This search targets a minimum direct gap of 1.4 eV (within 0.1 eV) for Cs2TlBiBr6 (Fm-3m), varying the biaxial strain in the (001) plane. All runs use PBE in VASP. Runs can be performed at -2.4, -1.6, -0.8 and 0 %, but not at any intermediate setting.

The first calculation, at 0 %, yields 1.8 eV. The first run used an end setting of the range and gave a value that is too high, so only settings on one side remain. We therefore continue with −1.6 %, which gives 1.6 eV. The trend is right but the step was too short, so we run at −2.4 % and get 1.4 eV. That result meets the target of 1.4 eV within the tolerance, and we stop after three runs.

The runs are gathered in the table that follows, in the order they were performed.

```
strain (%),minimum direct gap (eV)
0,1.8
-1.6,1.6
-2.4,1.4
```